## Maximum zone-centre phonon frequency without LO shift of InAlN2 (P3m1) as a function of biaxial strain in the (0001) plane

This memo describes a search for the biaxial strain in the (0001) plane at which InAlN2 (P3m1) has a maximum zone-centre phonon frequency without LO shift of 723.02 cm⁻¹, with a tolerance of 0.70 cm⁻¹. The calculations use r2SCAN+D3(BJ) in the unnamed code. Only the following settings can be evaluated: 0, +0.5, +1 and +1.5 %.

A first calculation at +0.5 % yields 728.08 cm⁻¹.

The value is too high, and one run alone does not indicate the direction of change. A second run at +1 % gives 723.45 cm⁻¹. This meets the tolerance, and the search is complete after two runs.